The task is to find the biaxial strain in the (0001) plane at which the volume per atom of Cu4Pt (R-3m) reaches 12.388 Å³, within 0.020 Å³. Calculations with WC in SIESTA 5.4.2 answer it. Only 0, +0.5, +1 and +1.5 % can be used. Other settings are not available for runs.

First run: at +0.5 %, the value is 12.417 Å³.

The value so far is too high. It is known that stretching a crystal usually gives it more volume. The next setting is therefore 0 %. It gives 12.341 Å³. The search ends without a match. The results for 0 % and +0.5 % bracket 12.388 Å³. No setting lies between them. Neither is close enough. The best is +0.5 %, which gives 12.417 Å³. A line through both results crosses the target near +0.31 %.